Out of 11 crystals that contain gallium, which one has a minimum direct gap of 1.52 eV, within 0.10 eV? We calculate minimum direct gap one candidate at a time with LDA in GPAW 26.7.0.

For each candidate, the formation energy is already known from earlier calculations, as shown in the table.

\begin{tabular}{lrr}
\hline
candidate & structure & formation energy (eV/atom) \\
\hline
ScGaO3 & R32 & -3.013 \\
GaBN2 & P3m1 & -0.681 \\
GaInSeS & P6\_3mc & -0.575 \\
Ga2O3 & C2/m & -2.140 \\
GaCuTeSe & I2\_12\_12\_1 & -0.336 \\
Al2GaAs2P & P3m1 & -0.457 \\
GaBP2 & R3m & -0.137 \\
GaCuSe2 & I-42d & -0.463 \\
Sc2GaN3 & P-3m1 & -1.644 \\
GaS & R3m & -0.726 \\
GaSe & R-3m & -0.547 \\
\hline
\end{tabular}

Here's a helpful pattern: among crystals that contain gallium, the formation energy and the minimum direct gap tend to move in opposite directions. A higher formation energy mostly means a smaller minimum direct gap.

1. Starting with GaSe, the result is 0.63 eV.
2. This is too low. A crystal with a lower formation energy is next. This is Sc2GaN3, with a formation energy of −1.644 eV/atom. It gives 1.96 eV.
3. Since the result is above the target, we pick GaS with its higher formation energy of −0.726 eV/atom. That gives 1.54 eV.

This one meets the target of 1.52 eV within the tolerance, which makes it the crystal we were after.